Target: a formation energy of -0.6228 eV/atom for NbAsP (Cm), within 0.0020 eV/atom, set by share of Nb replaced by Ta. Runs use PET-MAD-S 1.6 in UPET. The choice of setting is restricted to 0, 25, 50, 75 and 100 %.

The first run, at 25 %, gives -0.6613 eV/atom. This is too low, and one run does not show which way to go, so a second run follows at 0 %. It gives -0.6685 eV/atom. The change went the wrong way. At 75 %, on the other side, the result is -0.6306 eV/atom. The last two runs, joined by a straight line, reach the target at about 90 %. The run at 100 %, the nearest setting, yields -0.6227 eV/atom. The result is within the tolerance, so the search stops here, after four runs.